Target: a density of 5.98 g/cm³ for K2TaSbO6 (P4/mmm), within 0.01 g/cm³, reached by adjusting the strain along [110] under uniaxial stress. Method: SevenNet-0, in SevenNet 0.13.0. The possible settings for a run are limited to 0, +1, +2 and +3 %, so the answer has to be found among these values.

At 0 %, the starting point, the calculation gives 6.04 g/cm³. The value so far is too high. Since stretching a crystal usually lowers its density, the next run moves to +1 %, which gives 6.01 g/cm³. A straight line through the last two runs reaches the target at about +2.0 %. The nearest available setting is +2 %, which gives 5.97 g/cm³. The result lies close enough to the target of 5.98 g/cm³, and the search stops after three runs.